This brief seeks the share of Sb replaced by P that brings the volume per atom of InAlSb2 (R3m) to 26.446 Å³ within 0.400 Å³, using LDA in VASP. Only the following settings can be calculated: 0, 16.7, 50, 83.3 and 100 %.

At 100 %, the first result is 22.384 Å³. Because the opening run sat at an extreme of the range and fell short, the search can move in one direction only. 83.3 % is next and yields 23.662 Å³.

The straight line through the two most recent runs meets the target at about 47 %. At 50 %, the nearest setting, the result is 26.402 Å³. That is close enough to 26.446 Å³, and the search finishes here.